# Dependence of the lattice parameter b of Si7C9 (Pmm2) on pressure

The search determines the pressure at which the lattice parameter b of Si7C9 (Pmm2) reaches 6.623 Å to within 0.020 Å, using rVV10 calculations in the unnamed code. Results are available solely for 0, 0.5, 1, 1.5 and 2 GPa.

The search starts at 0 GPa, with 6.724 Å. The result is too high, and because pressure usually shortens the lattice parameters, the correction points toward 0.5 GPa. The run there gives 6.635 Å. This is within the tolerance of the target, and the search ends.